Among 9 crystals that contain cobalt, one with a mean nearest-neighbour distance of 2.5966 Å is wanted. Results within 0.0030 Å count as a match. The mean nearest-neighbour distance comes from EAM calculations in LAMMPS 22 Jul 2025, done for one candidate after another. Each candidate has a known mean atomic mass. These values are given below.

| candidate | mean atomic mass (u) |
|---|---|
| Fe2Co3Ni3 (P-4m2) | 58.07 |
| Fe2Co2NiPt (Amm2) | 80.55 |
| Co2Ni6Pd3Pt (Pmm2) | 82.03 |
| AlFe2Co3 (P4/mmm) | 52.58 |
| Fe3CoNi3 (Cm) | 57.51 |
| Fe8Co4NiPd3 (Pmm2) | 66.28 |
| CoNi2Pt (R-3m) | 92.85 |
| CoNi2Pt3 (P4/mmm) | 126.93 |
| Fe2CoNi3Pt2 (Pmmm) | 92.11 |

We use a trend to guide the search. For crystals that contain cobalt, earlier results link a higher mean atomic mass to a larger mean nearest-neighbour distance in most cases.

1. I started with Fe2Co3Ni3. The calculation gives 2.5087 Å.
2. This is too low. The next choice is CoNi2Pt, which has a higher mean atomic mass of 92.85 u. Its result is 2.5071 Å.
3. The result for CoNi2Pt is further from the target than before. The rule of thumb predicted the opposite. So the mean atomic mass does not explain everything. The search continues from here. Since the value is too low, the search moves to a higher mean atomic mass. The next candidate is CoNi2Pt3, with 126.93 u. It gives 2.5948 Å.

This crystal meets the target. No further candidates need to be checked.